# Finding the share of Mg replaced by Ag that gives LaMg3 (Fm-3m) a target mean nearest-neighbour distance

Goal of this workflow: a mean nearest-neighbour distance of 3.096 Å (within 0.002 Å) for LaMg3 (Fm-3m), reached by adjusting the share of Mg replaced by Ag. Each run is a PBEsol calculation in VASP. Only the following settings are available for runs: 0, 33.3, 66.7 and 100 %.

The first run, at 100 %, gives 3.046 Å. With the first run at the end of the range already too low, every remaining candidate lies on one side. The workflow picks 66.7 % and obtains 3.090 Å. The direction is right and the step was too short. Going on to 0 %, we get 3.215 Å. With the target bracketed by 0 % and 66.7 %, we pick 33.3 % from the range between them and obtain 3.101 Å. The closest result is 3.101 Å, from 33.3 %, but it is still outside the tolerance. The target 3.096 Å lies between the results for the neighbouring settings 33.3 % and 66.7 %, and a linear estimate places it at about 48 %.